Among 14 films with (11-20) faces that contain cobalt, a crystal with a density of states near the Fermi level of 1.167 states/eV per atom, within 0.030 states/eV per atom, was sought by calculating the density of states near the Fermi level of one candidate after another with PBE in VASP. The candidates and their mean nearest-neighbour distance, as known from earlier calculations, are set out below.

```
candidate         crystal structure   film  mean nearest-neighbour distance (Å)
Co2NiSiGe(11-20)              P-6m2  7.6 Å                                2.317
Co2PBr(11-20)                 P-6m2  9.8 Å                                2.240
AlCo(11-20)                    R-3m  4.1 Å                                2.417
CoNiSi4(11-20)                 R-3m  5.7 Å                                2.313
CoPt(11-20)                    R-3m  5.4 Å                                2.505
CoNi2Si6(11-20)               P-3m1  5.7 Å                                2.319
Co2Ir(11-20)              CdI2 type  6.6 Å                                2.422
CoAuSi4(11-20)                 R-3m  5.9 Å                                2.312
CoIr(11-20)                    R-3m  5.3 Å                                2.483
CoPtO2(11-20)                  R-3m  8.6 Å                                1.912
FeCo(11-20)                    R-3m  8.9 Å                                2.438
Co2Rh(11-20)              CdI2 type  6.5 Å                                2.424
CoPtSeO(11-20)                  R3m  7.9 Å                                2.032
Co2NiSi6(11-20)               P-3m1  5.7 Å                                2.303
```

Earlier results for films with (11-20) faces that contain cobalt show that those with a larger mean nearest-neighbour distance mostly have a higher density of states near the Fermi level, and this trend guided the choice.

For CoNi2Si6(11-20), the first crystal calculated, the density of states near the Fermi level is 0.539 states/eV per atom. This is too low, so a crystal with a larger mean nearest-neighbour distance is taken next: CoPt(11-20), with a mean nearest-neighbour distance of 2.505 Å. It gives 1.324 states/eV per atom. Drawing a straight line through the last two points suggests a mean nearest-neighbour distance of roughly 2.468 Å, and CoIr(11-20), at 2.483 Å, is the closest candidate left. Its value is 1.554 states/eV per atom. The value for CoIr(11-20) departs from the expected trend, and the mean nearest-neighbour distance is therefore not all that counts. As the value is above the target, AlCo(11-20) is chosen next for its smaller mean nearest-neighbour distance of 2.417 Å, and it gives 1.173 states/eV per atom. Its result meets the target of 1.167 states/eV per atom within the tolerance, which identifies it as the crystal sought.